## Finding a crystal among crystals of space group Imm2 that has the wanted effective electron mass

The aim is to find, among 8 crystals of space group Imm2, one with an effective electron mass of 0.71 mₑ, within 0.03 mₑ. We calculate the effective electron mass for one candidate at a time with PBEsol in CP2K. Earlier calculations have already provided the band gap for all candidates. They are:

```
candidate,band gap (eV)
BaSr2CaZr4O12,3.431
LaScAl2O6,3.713
KLiGe2,0.387
AlIn4P5,0.860
BaSrHf2O6,3.793
ZrSi2GeO8,2.273
Cd3Te2Se,0.400
Zn3Te2Se,0.920
```

For crystals of space group Imm2, earlier results point to a rule: a larger band gap usually means a larger effective electron mass. That guides the choice of candidates. The first candidate is LaScAl2O6, with an effective electron mass of 1.53 mₑ. That is too high, so next comes a crystal with a smaller band gap: Zn3Te2Se, at 0.920 eV. It gives 0.08 mₑ. Drawing a straight line through the last two points, the target should sit near a band gap of 2.134 eV. ZrSi2GeO8 is nearest among those left, with 2.273 eV, and comes out at 0.37 mₑ. Too low. We move to a larger band gap and try BaSr2CaZr4O12 (3.431 eV), which gives 0.70 mₑ. So this is the crystal we were looking for.